We look for the thickness of a film with (100) faces that brings the mean nearest-neighbour distance of Zr2Hf2CuAu (C2/m) to 2.810 Å, allowing a deviation of 0.002 Å. Each run uses PET-MAD-S 1.6 in UPET. The available settings are 5.6, 11.2, 16.9 and 22.5 Å, and no other values can be run.

Starting at 22.5 Å, we obtain 2.855 Å. Next comes 16.9 Å, which gives 2.850 Å. It is chosen because the first run, made at the extreme setting, gave a value that was too high, so only settings on the opposite side are left to try. Since the last step helped but fell short, the next run goes further, to 11.2 Å, and gives 2.833 Å. The direction was right, the step too short. A run at 5.6 Å, further in the same direction, gives 2.811 Å. This is within the tolerance of the target, so the search ends here.